# Searching crystals that contain antimony for a target formation energy

The question is which of 11 crystals that contain antimony has a formation energy of -2.6887 eV/atom, to within 0.0900 eV/atom. We answer it with SevenNet-0 calculations in SevenNet, one candidate at a time.

Earlier calculations report the volume per atom of all candidates, and the table below summarises these values.

```
candidate     structure  volume per atom (Å³)
CoSb3              Im-3                 23.78
AlIn5Sb6             Cm                 35.44
Zr10Al3Sb3        P-62m                 22.01
Al2SbP            P-4m2                 24.77
PbSb2O6           P-31m                 15.27
La2Ga2SbAsP2       Pmm2                 30.62
ScAl2SbO6            R3                 10.58
In3Sb2P          I4/mmm                 26.69
NiCuPdSb           Pmmm                 14.89
Sr2TaSbO6        P4/mmm                 14.65
AlBSbN              R3m                 14.11
```

For crystals that contain antimony, earlier results link a larger volume per atom to a higher formation energy in most cases, which directs the search. The first candidate, AlBSbN, gives -0.2507 eV/atom. Since the result is too high, the next candidate has a smaller volume per atom. For ScAl2SbO6 (10.58 Å³), we obtain -2.6313 eV/atom. This crystal therefore matches the target of -2.6887 eV/atom, and the search stops after two runs.